The search covers 11 crystals of space group Imm2. The goal is a formation energy of -0.233 eV/atom within 0.050 eV/atom, calculated for each candidate in turn with r2SCAN+rVV10 in VASP. Earlier calculations give the volume per atom for every candidate. We collect these values in the following table.

| candidate | volume per atom (Å³) |
|---|---|
| B4P3N | 14.6 |
| Nb2WMoSe8 | 21.5 |
| WMo3S8 | 18.1 |
| TaMo3S8 | 18.4 |
| ReMo3Se8 | 20.7 |
| YScInN3 | 12.9 |
| B4PN3 | 10.8 |
| SiSn | 28.3 |
| WMo3Se8 | 20.7 |
| LaYAl2O6 | 10.5 |
| WMo3Te8 | 25.8 |

Among crystals of space group Imm2, those with a larger volume per atom mostly have a higher formation energy in earlier results, and this guides our choice.

First you compute LaYAl2O6 and get -3.738 eV/atom. The result lies below the target. You move to a larger volume per atom and pick SiSn (28.3 Å³), which yields 0.219 eV/atom. Joining the last two results by a straight line, you expect the target at a volume per atom of about 26.3 Å³. You pick WMo3Te8, at 25.8 Å³, and get -0.248 eV/atom. The value is close enough to -0.233 eV/atom, so this crystal is the answer.